Search over pressure for MgF2 (rutile). Goal: change in volume per atom = −4.807 % within 0.300 %. Runs: r2SCAN, VASP 6.6.1. Runs are available only at 2.5, 5, 7.5 and 10 GPa.

Run 1, at 2.5 GPa: −2.132 %. Result of the first run is above the target. That run already sat at the limit of the range, so the search can only move one way. 7.5 GPa gives −5.815 %. Estimate by straight line: 6.1 GPa. Next run at 5 GPa: −4.072 %. The two neighbouring settings 5 GPa and 7.5 GPa bracket the target of −4.807 %, yet both results are outside the tolerance, so the search stops here. Nearest result: −4.072 %, for 5 GPa. Linear estimate of where the target would be reached: 6.1 GPa.